# Search over thickness of a hydrogen-capped film with (110) faces for a target minimum direct gap in C (diamond)

For C (diamond), the thickness of a hydrogen-capped film with (110) faces is adjusted until the minimum direct gap comes to 2.33 eV, within 0.03 eV. The minimum direct gap is calculated with PBEsol in GPAW. Runs are available only at 3.8, 5, 6.3 and 7.5 Å.

The first run, at 3.8 Å, gives 2.76 eV. The starting setting was the most extreme one available. Its value exceeded the target. Settings on the far side do not exist, so the search moved the other way. With 5 Å, the value is 2.34 eV. No further runs are needed. The tolerance is met.